There are 10 crystals of space group R3 to choose from. The target is a density of 6.0 g/cm³, with a tolerance of 0.3 g/cm³. The candidates are calculated one after another with r2SCAN in VASP. The table below shows the known mean atomic mass of each candidate.

| candidate | mean atomic mass (u) |
|---|---|
| Si13Ge | 31.3 |
| Ge7Sn5 | 91.8 |
| Co3IrSi3Ge | 65.7 |
| Sc2AlInO6 | 32.8 |
| Y2GaTlO6 | 54.8 |
| Nb2V3WC3 | 62.1 |
| InAu4Sn | 170.2 |
| Lu3GaO6 | 69.1 |
| Li7NbO6 | 17.0 |
| Cr3MoSi4 | 45.5 |

We use a trend to guide the search. For crystals of space group R3, earlier results link a higher mean atomic mass to a higher density in most cases. First, Lu3GaO6 is calculated. The result is 9.1 g/cm³. The last result is above the target. So I looked for a lower mean atomic mass. Si13Ge has a mean atomic mass of 31.3 u and gives 2.6 g/cm³. A straight line through the last two results puts the target at a mean atomic mass of about 51.1 u. Of the remaining candidates, Y2GaTlO6 comes nearest, with 54.8 u. It gives 6.9 g/cm³. I drew a straight line through the last two results. It meets the target at a mean atomic mass of roughly 49.9 u. Cr3MoSi4 is nearest to this, with 45.5 u, and gives 6.0 g/cm³. Cr3MoSi4 gives 6.0 g/cm³, which is close enough to 6.0 g/cm³. The whole search used four runs.